### NbH (I4/mmm): locating the biaxial strain in the (001) plane that yields a chosen density

Using PBEsol in CP2K, runs on NbH (I4/mmm) are made at several values of biaxial strain in the (001) plane until the density comes to 7.947 g/cm³, within 0.010 g/cm³. It should be recorded that runs were possible at -1.5, -0.75, 0, +0.75 and +1.5 % and at no other settings.

Starting at +0.75 %, the calculation yielded 7.870 g/cm³. Since the value so far is too low and stretching a crystal usually lowers its density, the search continued with −0.75 %. This run gave 7.980 g/cm³.

A linear estimate from the last two results places the target near −0.30 %. The run at 0 %, the closest setting available, gave 7.928 g/cm³. No available setting gives a result within the tolerance. The two settings on either side of the target of 7.947 g/cm³ are −0.75 % and 0 %, and the closer of them is 0 %, which gave 7.928 g/cm³. Linear interpolation between their results indicates a setting of about −0.27 %.